The goal is to find the strain along [111] under uniaxial stress at which the volume per atom for ZnAg (CsCl type) comes to 16.225 Å³, within 0.010 Å³. I ran PET-OMat-S calculations in UPET at several settings. Runs are limited to -1, 0, +1 and +2 %, and no other settings are available.

First run: 0 %, giving 16.145 Å³. As the value is too low and stretching a crystal usually gives it more volume, the search shifts to +2 %. That run gave 16.311 Å³.

A straight-line fit to the last two runs points to about +1.0 %. The nearest setting is +1 %, with a result of 16.230 Å³. Good enough, as it's inside the tolerance, and the search ends there.